Which of 8 crystals that contain aluminium has a band gap of 1.780 eV, within 0.030 eV? The band gap is calculated with G0W0@PBE in VASP 6.6.1, one candidate at a time. The crystal structures were relaxed beforehand with HSE06, a different method from the one used for these values.

For every candidate, the mean atomic mass is already available:

```
candidate    structure  mean atomic mass (u)
Al3GaIn6P10         C2                    57
Al2In3P5         I-4m2                    55
Li2LaAlO4         C2/m                    30
LaAlCu2O4         C2/m                    45
AlGa3In6P10         C2                    62
LaAlAg2O4         C2/m                    56
AlGaIn3P5       C222_1                    60
LaAlAu2O4         C2/m                    78
```

Earlier results for crystals that contain aluminium show that those with a higher mean atomic mass mostly have a smaller band gap, and this guides the choice. As a first candidate, LaAlAg2O4 gives 2.549 eV. The result is too high, so the search moves to a higher mean atomic mass. For AlGa3In6P10, with 62 u, the value is 1.641 eV. The last two results, joined by a straight line, point to a mean atomic mass of about 61 u. Of those left, AlGaIn3P5 with 60 u is nearest. It yields 1.787 eV. The search among the candidates therefore ends with this crystal, whose result lies within the tolerance.